# Finding the biaxial strain in the (100) plane that gives TeSe2 (C2/m) a set density

This section looks at the density of TeSe2 (C2/m). We look for the biaxial strain in the (100) plane where it equals 5.04 g/cm³, within 0.02 g/cm³. All runs use rev-vdW-DF2 in VASP. The runs are limited to -4.5, -3, -1.5 and 0 %.

The first result, at 0 %, is 4.95 g/cm³. The value so far is too low. We know that stretching a crystal usually lowers its density. So the next run used −1.5 %. It gave 5.03 g/cm³. This is within the tolerance, and the search is finished.